## Finding the biaxial strain in the (0001) plane at which MnTe (NiAs type) reaches a target Fermi velocity

We sought the biaxial strain in the (0001) plane at which the Fermi velocity of MnTe (NiAs type) reaches 3.5 ×10⁵ m/s, within 0.1 ×10⁵ m/s, using PBEsol calculations in FLEUR. For the geometries, we relied on an earlier relaxation with PBE. Within this study, runs can be made at -3, -2, -1 and 0 % and at no other setting.

We started at 0 %, which gives 3.0 ×10⁵ m/s. −1 % was tried next, because the first run, made at the end of the range of settings, gave a value that was too low and left candidates on one side only. It gave 3.1 ×10⁵ m/s. That step was correct in direction but too short. At −2 %, further on, the result is 3.3 ×10⁵ m/s. Linear estimation from the last two results places the target near −3.0 %, so we ran −3 %, which yields 3.5 ×10⁵ m/s. No further settings were tried, as this value falls within the tolerance. The search thus required four runs.

In the following table, the runs are collected in the order in which they were carried out.

| strain (%) | mean Fermi velocity (×10⁵ m/s) |
|---|---|
| 0 | 3.0 |
| −1 | 3.1 |
| −2 | 3.3 |
| −3 | 3.5 |